For Ir (fcc), the pressure is varied until the Fermi velocity comes to 8.54 ×10⁵ m/s within 0.03 ×10⁵ m/s, with each run calculated by PBEsol in GPAW. Runs are possible only at the following settings: 0, 5, 10 and 20 GPa.

The first run, at 10 GPa, gives 8.28 ×10⁵ m/s.
Next comes 5 GPa, because the value is too low and one run alone does not tell which way to go. This gives 8.15 ×10⁵ m/s.
Next, 20 GPa is chosen as the setting nearest to 20.0 GPa, where a straight line through the last two runs meets the target. It gives 8.54 ×10⁵ m/s.
Being within the tolerance, this result concludes the search.